### The density of KMgF3 (cubic perovskite) as a function of biaxial strain in the (001) plane

Using PET-OMAD-S in UPET 0.3.1, we looked for the biaxial strain in the (001) plane at which the density of KMgF3 (cubic perovskite) comes to 3.091 g/cm³, allowing a deviation of 0.008 g/cm³. The available runs are restricted to 0, +1.2, +2.4 and +3.6 %, and intermediate settings were not computed.

We started at 0 %, which gives 3.144 g/cm³. The value so far is too high, and since stretching a crystal usually lowers its density, the next run moved to +2.4 %, which gave 3.037 g/cm³.

The last two runs, joined by a straight line, suggest roughly +1.2 %, and the nearest setting we could use, +1.2 %, yields 3.090 g/cm³. This is within the tolerance, which ends the search after three runs.